Which of 10 crystals of space group Cc has a band gap of 0.338 eV, within 0.070 eV? Calculations with PBE in GPAW, one candidate at a time, can find out. The atoms sit where a prior relaxation with PBEsol placed them.

Known values of mean atomic mass for all candidates are collected below.

| candidate | mean atomic mass (u) |
|---|---|
| LiPSe2 | 48.96 |
| Ga3P2N | 47.52 |
| Al2GaAs3 | 58.08 |
| In3AsP2 | 80.22 |
| BaSeS | 82.79 |
| HfSi2N4 | 41.53 |
| ScBiO3 | 60.39 |
| InAgSeS | 83.43 |
| BiSbSe3 | 113.53 |
| GaAuS3 | 72.57 |

Earlier results for crystals of space group Cc show that those with a higher mean atomic mass mostly have a smaller band gap, which helps guide the choice. To begin, LiPSe2 is calculated. Its band gap is 0.562 eV. Too high, then. Next is Al2GaAs3, whose mean atomic mass of 58.08 u is higher, and it yields 1.460 eV. The result for Al2GaAs3 moved away from the target, against the rule of thumb, so mean atomic mass is not all that counts. The search goes on. Since the value is above the target, InAgSeS follows, its mean atomic mass of 83.43 u being higher. It returns 0.169 eV. By a linear estimate from the last two results, the target lies near a mean atomic mass of 80.11 u. The closest remaining candidate is In3AsP2, at 80.22 u, which yields 0.355 eV. That matches the target of 0.338 eV, so this crystal is the one sought.